The strain along [010] under uniaxial stress is adjusted until the density of Ga5SbAs4 (Cm) lies within 0.006 g/cm³ of 5.156 g/cm³. Each run uses PET-OMat-S as implemented in UPET. Runs could be carried out at -1.5, 0, +1.5 and +3 % and at no other setting.

A first calculation is made at 0 %. It yields 5.116 g/cm³.

The value obtained so far was too low. It is known that stretching a crystal usually lowers its density. The next run therefore used -1.5 %, on the side this points to. It gave 5.159 g/cm³.

The result meets the target of 5.156 g/cm³ within the tolerance. No further run is needed, and the search ends after two runs.